We search among 10 point defects in crystals that contain hafnium for one with a substitution energy of 6.329 eV within 0.200 eV, computing one candidate at a time with SevenNet-l3i5 in SevenNet 0.13.0. We take the change in volume per atom of each candidate from earlier calculations and collect it in the table below.

<table>
<tr><th>candidate</th><th>crystal structure</th><th>defect</th><th>change in volume (%)</th></tr>
<tr><td>ZrHfTi2O8</td><td>Pmm2</td><td>N-doped, cell of 24 atoms</td><td>0.650</td></tr>
<tr><td>Hf3N4</td><td>I-43d</td><td>Ba-doped, cell of 28 atoms</td><td>12.720</td></tr>
<tr><td>Hf3TaC4</td><td>R-3m</td><td>Cl-doped, cell of 32 atoms</td><td>1.903</td></tr>
<tr><td>Hf2TaNbN4</td><td>P-6m2</td><td>Sn-doped, cell of 32 atoms</td><td>1.280</td></tr>
<tr><td>HfTi2NbN4</td><td>P3m1</td><td>Mo-doped, cell of 32 atoms</td><td>0.291</td></tr>
<tr><td>ZrHfGe2O8</td><td>I-4</td><td>Bi-doped, cell of 24 atoms</td><td>5.899</td></tr>
<tr><td>HfO2</td><td>Pbca</td><td>P-doped, cell of 48 atoms</td><td>3.067</td></tr>
<tr><td>Hf2S</td><td>P6_3/mmc</td><td>N-doped, cell of 24 atoms</td><td>-1.597</td></tr>
<tr><td>Zr3HfN4</td><td>C2/m</td><td>C-doped, cell of 32 atoms</td><td>0.510</td></tr>
<tr><td>HfPtSi</td><td>Pnma</td><td>Ag-doped, cell of 24 atoms</td><td>0.667</td></tr>
</table>

The choice follows a trend seen in earlier results for point defects in crystals that contain hafnium. Those with a larger change in volume per atom mostly also have a higher substitution energy. We start with Bi-doped ZrHfGe2O8. The calculation gives 3.158 eV. To raise the result, we pick Ba-doped Hf3N4, whose change in volume per atom is larger at 12.720 %. The calculation gives 6.364 eV. With its value inside the tolerance around the target of 6.329 eV, this crystal completes the search after two runs.